A search over the biaxial strain in the (001) plane for a wanted volume per atom of NiCu5 (C2/m)

Target: a volume per atom of 12.05 Å³ for NiCu5 (C2/m), within 0.03 Å³, reached by adjusting the biaxial strain in the (001) plane. Method: EAM, in LAMMPS 22 Jul 2025. Calculations are available only at the following settings: -2, -1, 0, +1 and +2 %.

We begin at -1 %, which yields 11.60 Å³. The value so far is too low. Since stretching a crystal usually gives it more volume, the next run moves to +1 %, which gives 11.91 Å³.

Assuming a straight-line dependence through the last two runs, the target would be met at about +1.9 %. At +2 %, the nearest available setting, the result is 12.06 Å³. With this the target of 12.05 Å³ is met within the tolerance, and the search is complete.